We used the unnamed code with r2SCAN+D3(BJ) to work out which share of In replaced by Ga gave In (I4/mmm) a density of 6.867 g/cm³, allowing 0.070 g/cm³ either way. Only the settings 0, 37.5, 50, 87.5 and 100 % are admissible for the calculations.

We opened with a run at 100 %. It returned 6.637 g/cm³.

That first run, at the outermost setting, gave a value that was too low. Nothing lay past it, so we went the other way to 50 %, and the result was 7.068 g/cm³.

We drew a straight line through the last two points, which hit the target near 73 %. We ran at 87.5 %, the closest setting we had, and got 6.724 g/cm³.

The target, 6.867 g/cm³, fell between the results for 50 % and 87.5 %, two settings right next to each other. Neither result was close enough, so the search stopped there. The best we had was 87.5 %, at 6.724 g/cm³. Interpolating linearly, we estimated that the target lay at about 72 %.